We search 14 crystals of three elements for one with a volume per atom of 10.6 Å³, within 0.6 Å³. Each candidate is calculated in turn with PBE in VASP.

Below, each candidate is shown with its mean atomic mass, which is known beforehand.

| candidate | structure | mean atomic mass (u) |
|---|---|---|
| MgSiO3 | Cm | 20.1 |
| Al13Co2Sn | Amm2 | 36.7 |
| Si5CN8 | R-3m | 18.9 |
| Ge4Se3S | P4/mmm | 69.9 |
| Nd2Co3Ge5 | Ibam | 82.8 |
| ZrHf3O8 | P-1 | 62.9 |
| AlGa7N8 | Cm | 39.2 |
| Pt8Si7Ge | Pm | 114.4 |
| HfSi3O8 | Cmmm | 32.6 |
| YAlO3 | cubic perovskite | 32.8 |
| Ho8Ga3Co | P6_3mc | 132.3 |
| ZrNb5C6 | C2/m | 52.3 |
| AlB3N4 | P3m1 | 14.4 |
| Ti2Ni21C6 | Fm-3m | 48.3 |

For crystals of three elements, earlier results suggest that the mean atomic mass and the volume per atom tend to rise together. That helps in choosing which candidate to try.

For Si5CN8, the first candidate, the volume per atom is 8.1 Å³.

This is too low, so we go to a crystal with a higher mean atomic mass: Al13Co2Sn, whose mean atomic mass is 36.7 u. It gives 16.1 Å³.

A linear estimate from the last two results places the target near a mean atomic mass of 24.5 u. The closest remaining candidate is MgSiO3, with 20.1 u. It gives 10.7 Å³.

This is the crystal we were after, which ends the search after three runs.